# Adjusting the biaxial strain in the (001) plane to reach a required in-plane stress of BaAu2PbO4 (C2/m)

The question is at which biaxial strain in the (001) plane the in-plane stress of BaAu2PbO4 (C2/m) reaches -0.659 GPa, within 0.100 GPa. This is answered by calculations with PBE in the unnamed plane-wave code. It should be kept in mind that calculations are possible at -1.5, -0.75, +0.75 and +1.5 % and at no other settings.

Starting at +0.75 %, the result is 0.698 GPa. The value so far is too high. Since more stretching needs more tensile stress, the next run uses -0.75 %, which gives -0.711 GPa. With this, the tolerance is satisfied and the search was stopped.